# Selecting from crystals of three elements by maximum zone-centre phonon frequency without LO shift

The question is which of 14 crystals of three elements has a maximum zone-centre phonon frequency without LO shift of 427.50 cm⁻¹, within 20.00 cm⁻¹. The maximum zone-centre phonon frequency without LO shift is calculated with PET-OMat-S in UPET, one candidate at a time.

The following table gives, for each candidate, the bulk modulus obtained in earlier calculations.

```
candidate     structure  bulk modulus (GPa)
Al3GaCu2           Pmmm               81.74
TiAlO3              R3c              192.08
Y2MgC2            P-6m2               86.22
Al2Cu5Rh           R-3m              148.31
Al5Co4Ru         P4/mmm              177.96
Co2Cu2Pt            R3m              177.04
NiRu3Si8           Cmmm              161.77
TiNbAl2            Pmmm              125.94
VMnO4              Cmmm              203.20
Fe2Pd5Pt         P4/mmm              153.77
Na4PdPt            R-3m               21.00
FeSiGe             Ima2              141.57
ScTaMn4           P-6m2              168.23
LiMgSb     half-Heusler               41.25
```

In crystals of three elements, as earlier results show, the maximum zone-centre phonon frequency without LO shift mostly rises with the bulk modulus, being higher where the bulk modulus is higher, and the choice follows this.

The search starts with Na4PdPt, which gives 171.46 cm⁻¹. Since the result is too low, TiNbAl2 is taken next, with its higher bulk modulus of 125.94 GPa. It gives 310.06 cm⁻¹. The result is too low, which points to a higher bulk modulus. The next candidate is therefore Al5Co4Ru, with a bulk modulus of 177.96 GPa, and it gives 396.61 cm⁻¹. A linear estimate from the last two results places the target near a bulk modulus of 196.53 GPa. The closest remaining candidate is TiAlO3 (192.08 GPa), which gives 642.43 cm⁻¹. The results so far, together with the rule that guided the search, place the bulk modulus of the wanted crystal between 177.96 GPa and 192.08 GPa, yet no untried candidate falls in that interval. The closest result, 396.61 cm⁻¹, belongs to Al5Co4Ru, and the search ends here after four runs.